## Searching crystals that contain titanium for a wanted formation energy

Goal: among 10 crystals that contain titanium, one with a formation energy of -0.5911 eV/atom, within 0.1000 eV/atom. I run PBEsol in GPAW 26.7.0 on the candidates one after the other.

Here is the volume per atom of each candidate, as known from earlier work:

```
candidate   structure  volume per atom (Å³)
ZrTi3Si4         Pmmm                  15.0
TiNbMo2          P2/m                  15.8
Ba3HfTi2O9      P-3m1                  13.2
SrTiO3         I4/mcm                  11.8
CaHfTiPbO6         Pm                  13.1
HfTiSiN           R3m                  13.6
ScTiH4           R-3m                   7.8
TiGe3N4O2          P1                  14.8
TiAg           P4/nmm                  16.6
ZrTiSi2        Pmn2_1                  15.9
```

For crystals that contain titanium, earlier results suggest that when the volume per atom is larger, the formation energy is mostly higher as well. That guides my next pick.

I started with TiGe3N4O2 and got -0.8861 eV/atom. That falls short, so I went to a larger volume per atom with TiNbMo2 (15.8 Å³): -0.0775 eV/atom. By a straight line through the last two points, the target lies at a volume per atom of about 15.2 Å³. Of the candidates left, ZrTi3Si4 is closest with 15.0 Å³. It gives -0.5975 eV/atom. Close enough to -0.5911 eV/atom. This is the one.